The aim is to find, among 12 crystals of four elements, one with a minimum direct gap of 2.39 eV, within 0.10 eV. Candidates are calculated one at a time with r2SCAN in GPAW 26.7.0.

Below, the known mean atomic mass is given for each candidate.

| candidate | structure | mean atomic mass (u) |
|---|---|---|
| MgSiSbAs | I2_12_12_1 | 62.3 |
| BaTiSi3O9 | P-6c2 | 29.5 |
| Ag6SbPTe6 | R3m | 111.8 |
| Li2ScRhO4 | P-3m1 | 28.2 |
| Sr2MgGe2O7 | P-42_1m | 38.1 |
| Mg3ZnSe2S2 | P3m1 | 45.0 |
| ZrSnPb2O6 | Fm-3m | 72.0 |
| Mg2ZnCdO4 | P4/mmm | 36.3 |
| CaPbPBr | Pmm2 | 89.5 |
| Rb2TaAgS4 | Fddd | 73.5 |
| Ba4Ti5PbO15 | P4/mmm | 49.4 |
| Al2InAsP2 | Cm | 50.9 |

The choice is guided by earlier results for crystals of four elements: those with a higher mean atomic mass mostly have a smaller minimum direct gap. Starting with Mg3ZnSe2S2, the minimum direct gap comes out as 2.66 eV. Since the result is too high, Ba4Ti5PbO15 is chosen for its higher mean atomic mass (49.4 u). It gives 2.37 eV. This is within the tolerance of the target, so this crystal is the one sought.